Sought: the strain along [100] under uniaxial stress at which MoO3 (P2_1/m) has a band gap of 2.58 eV, within 0.06 eV. Calculations with r2SCAN in VASP 6.6.1. Structures were relaxed beforehand with r2SCAN+rVV10. Only the settings -3, -1.5, 0, +1.5 and +3 % are available for runs.

At 0 % the value is 2.26 eV. Too low. One run does not show which way to go, so a second run at -3 %: 1.61 eV.

A straight line through the last two results points to about +1.5 %. The nearest setting, +1.5 %, gives 2.54 eV. That matches 2.58 eV within tolerance, and the search stops here, after three runs.